### A screen of crystals that contain tellurium by density

The question here is which of 10 crystals that contain tellurium reaches a density of 8.000 g/cm³, within 0.100 g/cm³. Candidates are calculated one after the other with PET-MAD-S 1.6, using UPET.

For every candidate, the mean atomic mass is already known. It is given in the following table.

```
candidate   structure  mean atomic mass (u)
Pb4Te3Se         R-3m                   161
Cu2SnTe3         Imm2                   105
MgZnTeSe         Pmm2                    74
Pt2Te3Se           Pm                   142
NaSc2AgTe4     P4/mmm                    91
MgZnHgTe3      C222_1                   112
SrCu4TeC          R3m                    69
Pb4TeSe3         R-3m                   149
Hg4TeSe3           Cm                   146
Hg6Te5Se         Cmmm                   160
```

Earlier results for crystals that contain tellurium show that those with a higher mean atomic mass mostly have a higher density. This guides the choice of candidates. First, MgZnTeSe is calculated. Its density is 4.454 g/cm³. The last result is too low, so a crystal with a higher mean atomic mass is next: Pb4TeSe3, whose mean atomic mass is 149 u. It gives 7.997 g/cm³. This crystal meets the target of 8.000 g/cm³, which ends the search.